**Tuning the transverse strain of Ti (P6/mmm) by strain along [0001] under uniaxial stress**

To pin down the strain along [0001] under uniaxial stress at which Ti (P6/mmm) had a transverse strain of 0.30 %, within 0.03 %, a series of PBEsol runs was made in the unnamed plane-wave code. Only a fixed set of settings was available for the simulations: -1.5, -0.75, +0.75 and +1.5 %.

Starting at +1.5 %, the calculation returned -0.30 %.

With the current value too low, the search drew on a basic fact: a crystal that is stretched in one direction usually shrinks across it. Following it, the next run was made at +0.75 % and gave -0.15 %.

According to a linear estimate from the last two points, the target lay at about -1.50 %. The run at -1.5 %, the nearest setting, gave 0.30 %.

The value was within the tolerance of the target, which ended the search after three runs.

The table that follows records all the runs in the order they took place.

```
strain (%),transverse strain (%)
1.5,-0.30
0.75,-0.15
-1.5,0.30
```